The goal is a Fermi velocity of 6.735 ×10⁵ m/s for ReW2 (Fmmm), with a tolerance of 0.020 ×10⁵ m/s. We vary the biaxial strain in the (001) plane and calculate each case with PBEsol in VASP. The available settings are limited to -1, 0, +1 and +2 %. Other settings cannot be computed.

At -1 %, the starting point, the value comes out as 6.920 ×10⁵ m/s. The first setting tried was the outermost one available. The value it produced was too high. Only one direction is left open. The next run uses 0 % and returns 6.738 ×10⁵ m/s. That value is near enough to the target, so we stop after two runs.